At what biaxial strain in its plane does WSeS (single layer) have a film height of 3.15 Å, within 0.01 Å? This is determined by calculation, using GFN1-xTB in tblite. Calculations can only be run at the following settings: -1.5, 0, +1.5 and +3 %.

A first calculation at 0 % yields 3.22 Å.

This is too high, and a single run does not show which way to go, so a second run was made at +1.5 %. It gives 3.18 Å.

The last two runs, joined by a straight line, point to about +2.6 %. The run at +3 %, the nearest available, gives 3.15 Å.

This is within tolerance of the target, so the search ends after three runs.